Finding the pressure at which Na2Se (antifluorite) reaches a target mean nearest-neighbour distance

The question is at which pressure the mean nearest-neighbour distance of Na2Se (antifluorite) reaches 2.949 Å, within 0.003 Å. This can be answered with calculations using MACE-MPA-0 in MACE 0.3.16. Runs can be set up at 0, 0.5, 1 and 2 GPa, but not at any setting other than these.

At 0 GPa the result is 2.963 Å.

The value so far is too high. Since pressure usually brings the atoms closer together, the next setting to try is 1 GPa, which gives 2.931 Å.

Fitting a straight line to the last two runs gives roughly 0.44 GPa. Taking the nearest available setting, 0.5 GPa, the result is 2.947 Å.

That counts as a match for the target, and the search is finished after three runs.